Biaxial strain in the (001) plane required for a given volume per atom in NiW (P4/mmm)

The search determines the biaxial strain in the (001) plane at which the volume per atom of NiW (P4/mmm) reaches 12.56 Å³ to within 0.02 Å³, using LDA calculations in SIESTA 5.4.2. The computed data cover only the settings -1.6, -0.8, 0, +0.8 and +1.6 %.

Initially, at 0 %, the value is 12.63 Å³. With the current value too high, the search moves to −0.8 %, because stretching a crystal usually gives it more volume. This setting gives 12.56 Å³. This meets the target within the tolerance and concludes the search.